Calculations at the PBE level in CP2K 2026.2 are used here to find at which pressure the change in volume per atom of Ba3WS6 (Fm-3m) equals −6.60 %, within 0.40 %. We can run the calculations at 1.5, 3, 4.5 and 6 GPa, and at no other settings.

The first run, at 6 GPa, gives −9.39 %.

Too low at the extreme setting means the remaining settings are all on one side. The next run uses 3 GPa and returns −5.30 %.

Next, 4.5 GPa is chosen as the setting nearest to 4.0 GPa, where a straight line through the last two runs meets the target. It gives −7.46 %.

The search ends without a setting that meets the tolerance. Results for the neighbouring settings 3 GPa and 4.5 GPa bracket −6.60 %, yet both miss it. Closest is 4.5 GPa, with −7.46 %, and linear interpolation places the target near 3.9 GPa.

The table below lists every run described above, in the order in which it was made.

| pressure (GPa) | change in volume (%) |
|---|---|
| 6 | −9.39 |
| 3 | −5.30 |
| 4.5 | −7.46 |